A value of the share of Al replaced by Ga is looked for at which the density of LiAlO2 (R-3m) lies within 0.080 g/cm³ of 3.378 g/cm³. The calculations are done in VASP with PBEsol. Calculations can be run only at the following settings: 0, 33.3, 66.7 and 100 %.

To begin with, a calculation is made at 33.3 %. It gives 3.991 g/cm³. Here the result lies too high. To find out which way to go, a second run is needed, and it is made at 66.7 %. A value of 4.552 g/cm³ is obtained.

The result is further from the target than before, which shows that the wrong direction was chosen. A run at 0 %, on the other side, gives 3.395 g/cm³. The required accuracy has been reached, and the search is finished with three runs.